The aim is to find, among 15 crystals of the Cu3Au type, one with a density of 5.88 g/cm³, give or take 0.30 g/cm³. Candidates are calculated one by one with PBE in the unnamed plane-wave code. Already known for all candidates is the mean atomic mass, listed below.

| candidate | mean atomic mass (u) |
|---|---|
| LiCr3 | 41 |
| NbB3 | 31 |
| Sr3Ru | 91 |
| Cs3N | 103 |
| SrIr3 | 166 |
| MoAs3 | 80 |
| CoSn3 | 104 |
| Cu3I | 79 |
| MnHg3 | 164 |
| PbI3 | 147 |
| SrMo3 | 94 |
| WSe3 | 105 |
| CuS3 | 40 |
| KHf3 | 144 |
| Hf3O | 138 |

For crystals of the Cu3Au type, earlier data suggest the mean atomic mass and the density mostly rise together: a higher mean atomic mass usually means a higher density. This steers the search.

First up is SrIr3, which gives 15.70 g/cm³.

Too high, so the next pick has a lower mean atomic mass. That is CuS3, at 40 u, and it comes out at 4.20 g/cm³.

Below target. Next is Cu3I, chosen for its higher mean atomic mass (79 u), and it gives 7.92 g/cm³.

That is too high, so a crystal with a lower mean atomic mass is next: LiCr3, whose mean atomic mass is 41 u. It gives 5.91 g/cm³.

With 5.91 g/cm³, the crystal LiCr3 meets the target. That took four runs in total.